The goal is a band gap of 2.433 eV for Cu2O (Pn-3m), give or take 0.030 eV. The question is what share of O replaced by Se gets there. We use HSE06 calculations in the unnamed code to find out. Runs were possible at a fixed set of settings only. These were 0, 25, 50, 75 and 100 %.

At 100 %, the calculation gives 2.837 eV. The search began at an extreme setting. The result came out too high. Only settings on one side can bring it down, so 50 % is next. The new value is 2.370 eV. Since 50 % and 100 % fall on either side of the target, 75 % comes next. It yields 2.446 eV. The value is within the tolerance. No further runs are needed. An interpolation between the runs puts the exact value of 2.433 eV at about 70.7 %.